Adjusting biaxial strain in the plane normal to [001] to reach a chosen shortest interatomic distance in HfB2 (P6/mmm)

Task: set the biaxial strain in the plane normal to [001] so that the shortest interatomic distance of HfB2 (P6/mmm) is 1.806 Å, within 0.004 Å. Method: PBE. Program: the unnamed code. The choice of setting is limited to -3, -2.5, -2, -1.5, -1, -0.5, 0, +0.5, +1, +1.5, +2, +2.5 and +3 %.

Start at 0 %. The run gives 1.816 Å. The value so far is too high. Since stretching a crystal usually moves its atoms apart, the next setting is -2.5 %. It gives 1.771 Å. A linear estimate from the last two runs gives about -0.56 %. The run is made at -0.5 %, the nearest setting. Result: 1.807 Å. This matches 1.806 Å within the tolerance. The search stops after three runs.